To settle which biaxial strain in the (0001) plane yields a density of states near the Fermi level of 0.696 states/eV per atom for NiRuBi2 (P-3m1), within 0.004 states/eV per atom, a series of PBEsol calculations was run in FLEUR. The crystal structures used here had previously been brought to equilibrium with PBE. Runs are available at -0.8, 0, +0.8 and +1.6 % and at no other settings.

The first run, at +1.6 %, gives 0.780 states/eV per atom. The search began at the edge of the range, where the result turned out too high. That narrowed the options to settings on one side only, and the following run, with +0.8 %, gives 0.746 states/eV per atom. That moved in the right direction without quite getting there, and a run further on at 0 % gives 0.718 states/eV per atom. On a linear estimate, the target lies at about -0.63 %. The nearest setting that can be used is -0.8 %, and it gives 0.698 states/eV per atom. The result sits close enough to the target to count as a hit, and the search finishes after four runs.

The table below lists every run described above, in the order in which it was carried out.

```
strain (%)  DOS within 0.2 eV of the Fermi level (states/eV per atom)
1.6                                                             0.780
0.8                                                             0.746
0                                                               0.718
-0.8                                                            0.698
```